To find the biaxial strain in the (0001) plane that brings the density of ZnS (wurtzite) to 4.081 g/cm³ (tolerance 0.010 g/cm³), we ran a series of PET-OMat-S calculations in UPET. Only the settings -2, -1, 0, +1 and +2 % are accessible in the present set of runs.

Starting from 0 %, we obtain 4.000 g/cm³. At this stage the result was too low. It is known that stretching a crystal usually lowers its density, so -2 % was chosen next, giving 4.117 g/cm³. From a straight line through the two most recent points, the target lies at roughly -1.4 %. At -1 %, the closest setting available, we obtain 4.057 g/cm³. Linear interpolation between the results for the adjacent settings -2 % and -1 % reaches the target of 4.081 g/cm³ at about -1.4 %, but no available setting lies there. Both results fall outside the tolerance, and the closer one, 4.057 g/cm³, belongs to -1 %.